Question: at which biaxial strain in the (001) plane does the volume per atom of Ba2LaTaO6 (C2/m) reach 16.43 Å³, within 0.03 Å³? Calculations with PET-OMAD-S in UPET answer it. Runs are possible only at -2, -1, 0, +1 and +2 %.

We start at 0 % and get 16.11 Å³. The current result is too low. It is known that stretching a crystal usually gives it more volume. This points to +1 %, which gives 16.27 Å³. A straight line through the last two results puts the target at roughly +2.0 %. At +2 %, the nearest setting available, the value is 16.43 Å³. The value falls within the tolerance. No further run is needed.

All runs described above appear here in the order of their execution.

```
strain (%),volume per atom (Å³)
0,16.11
1,16.27
2,16.43
```